Which of the crystals that contain caesium has the wanted band gap

Goal: among 14 crystals that contain caesium, find one whose band gap is 1.6 eV within 0.2 eV. Calculations use RPBE in GPAW, one crystal at a time. The structures were relaxed beforehand with PBE.

Known values of the mean atomic mass for the candidates:

```
candidate	structure	mean atomic mass (u)
Cs2RbYF6	Fm-3m	55.4
Cs4InAgH8	Cmmm	54.5
CsInTeSe	Fmmm	113.6
Cs3KAg2Sb2	Pm	112.1
Cs2Sn2Br3Cl3	P-4m2	84.9
CsYCdSe3	Cmcm	95.2
CsRbSnI4Br2	Cm	111.6
CsHg4As3	P4/mmm	145.0
Cs2Ca2Br3Cl3	P-6m2	69.2
CsKF2	P4/mmm	52.5
Cs3ICl2	P-6m2	99.4
Cs2Pb2Br3Cl3	P-4m2	102.6
CsYCdTe3	Cmcm	119.5
Cs3BiSbCl9	P3m1	74.9
```

We use a trend from earlier results for crystals that contain caesium: where the mean atomic mass is higher, the band gap is mostly smaller. The first candidate is Cs3BiSbCl9. Its band gap comes out as 2.9 eV. Above target. CsYCdSe3 has a higher mean atomic mass, 95.2 u, and gives 2.3 eV. A straight line through the last two results puts the target at a mean atomic mass of about 118.9 u. Of the remaining crystals, CsYCdTe3 comes nearest (119.5 u). It gives 1.7 eV. The result meets the target of 1.6 eV, so this is our crystal.